## Adjusting the band gap of CdS (wurtzite) by thickness of a film with (10-10) faces

Using PBE in VASP, we look for the thickness of a film with (10-10) faces at which CdS (wurtzite) reaches a band gap of 1.45 eV, allowing a deviation of 0.03 eV. The geometries entering these calculations come from an earlier relaxation with PBEsol. The calculations can only be run at the following settings: 3.6, 7.2, 10.7 and 14.3 Å.

A first calculation at 10.7 Å yields 1.53 eV.

This value lies above the target. One run alone does not tell us in which direction to go, so we try 3.6 Å next and obtain 2.02 eV.

That step went in the wrong direction. A run on the other side, at 14.3 Å, yields 1.44 eV.

With this value inside the tolerance, the search is complete after three runs.